The task is to identify which of 10 crystals of space group Cm reaches a mean nearest-neighbour distance of 2.441 Å within 0.030 Å. Calculations with PBEsol in VASP 6.6.1 treat one candidate at a time. The candidates and their known mean atomic mass are listed in the table below.

```
candidate     mean atomic mass (u)
CsRbTeSe4                       95
Zn3GeO4                         42
HfMoAs4                         96
YScIn2N4                        52
ZrHfO4                          56
ZnGe2SnN4                       48
Si5Ge2Sn3                       64
YScAlN3                         34
Au4Pb2SbAsP2                   146
MgCd7O8                         59
```

For crystals of space group Cm, earlier results indicate that the mean atomic mass and the mean nearest-neighbour distance mostly rise together: a higher mean atomic mass tends to accompany a larger mean nearest-neighbour distance. The choice of candidates follows this.

First, CsRbTeSe4 is calculated, giving a mean nearest-neighbour distance of 2.782 Å. This result is too high, so the next candidate has a lower mean atomic mass: ZrHfO4, with 56 u. It gives 1.994 Å. Too low a value calls for a higher mean atomic mass, so Si5Ge2Sn3 (64 u) follows. It gives 2.449 Å. This is the crystal that was looked for, and the search ends.